My aim in this section is to find the biaxial strain in its plane at which Ga5InTe5Se (single layer) attains a mean nearest-neighbour distance of 2.5835 Å, to within 0.0007 Å. The calculations were done with PBEsol, using SIESTA 5.4.2. Calculations are available only at the following settings: 0, +0.75, +1.5 and +2.25 %.

The first run, at 0 %, gives 2.5792 Å. It is known that stretching a crystal usually moves its atoms apart. With the current value too low, this points me towards +1.5 %, where the result is 2.5882 Å. From the last two runs, a linear estimate puts the target at roughly +0.72 %. At +0.75 %, the nearest available setting, the result is 2.5837 Å. That is close enough to 2.5835 Å, and the search is complete.